Among 12 crystals that contain oxygen, one with a density of 4.27 g/cm³ is sought. The tolerance is 0.20 g/cm³. Candidates are calculated one after the other with optB88-vdW in CP2K. The mean atomic mass of every candidate is already known. It is listed below.

| candidate | structure | mean atomic mass (u) |
|---|---|---|
| MoTe3O12 | R-3 | 41.9 |
| SrZrO3 | cubic perovskite | 45.4 |
| InGaZnO4 | R3m | 44.8 |
| GeO2 | P3_221 | 34.9 |
| KLaTi2O6 | P4/mmm | 37.0 |
| TiO2 | CdI2 type | 26.6 |
| HfTiO4 | R-3m | 48.4 |
| SiO2 | Fd-3m | 20.0 |
| CrO3 | Ama2 | 25.0 |
| LaAgO2 | R-3m | 69.7 |
| Hf3TiO8 | Immm | 59.3 |
| ZrO2 | Pbcn | 41.1 |

Earlier results cover crystals that contain oxygen. In them, a higher density usually accompanies a higher mean atomic mass. That trend guides which candidate comes next.

ZrO2 is calculated first. Its density is 5.46 g/cm³.

This lies above the target. The search moves to a lower mean atomic mass. The candidate is GeO2 (34.9 u), and it gives 4.27 g/cm³.

The match is found. The search ends here, after two runs.